**Finding the biaxial strain in the (0001) plane at which MoS2 (P6_3/mmc) has the desired maximum zone-centre phonon frequency without LO shift**

At what biaxial strain in the (0001) plane does the maximum zone-centre phonon frequency without LO shift of MoS2 (P6_3/mmc) reach 471.06 cm⁻¹, within 0.90 cm⁻¹? This is determined by calculations with LDA in SIESTA 5.4.2. Calculations are possible at -1.5, 0, +1.5 and +3 % and at no other settings.

The search begins at 0 %, with a result of 476.84 cm⁻¹.

Too high. With one run only, the direction is unclear, and a second run at +3 % is made. It yields 463.79 cm⁻¹.

A linear estimate through the two latest runs gives about +1.3 %. The run at the nearest setting, +1.5 %, yields 470.76 cm⁻¹.

The result lies within the tolerance of the target value, so the search is complete after three runs.